## Which share of C replaced by P gives the wanted distance to the site's neighbours for MgAl2C2 (P-3m1)

For MgAl2C2 (P-3m1), I need the share of C replaced by P that brings the distance to the site's neighbours to 2.42 Å, within 0.01 Å. The runs use PET-OMat-S in UPET. Only 0, 8.33, 16.67 and 25 % can be computed, so I stay with those.

The first run, at 16.67 %, gives 2.40 Å. The value is too low, and one run gives no direction. Second run at 25 %: 2.42 Å. This is close enough to 2.42 Å. The search ends after two runs.